Consider SrF2 (fluorite). Calculations with PET-MAD-S 1.6 in UPET are used to find the thickness of a film with (110) faces at which its mean nearest-neighbour distance equals 2.453 Å, to within 0.005 Å. We are restricted to the settings 4.1, 8.2, 12.2 and 16.3 Å, and no other runs can be performed.

Starting at 4.1 Å, we find 2.370 Å. The first run sat at the very edge of the available settings, and its value came out too low. That leaves only one direction in which to move, so the next run uses 8.2 Å. The result is 2.428 Å. That moved towards the target without reaching it, so the next run goes on to 12.2 Å and yields 2.451 Å. This is within the tolerance of the target, so the search ends here.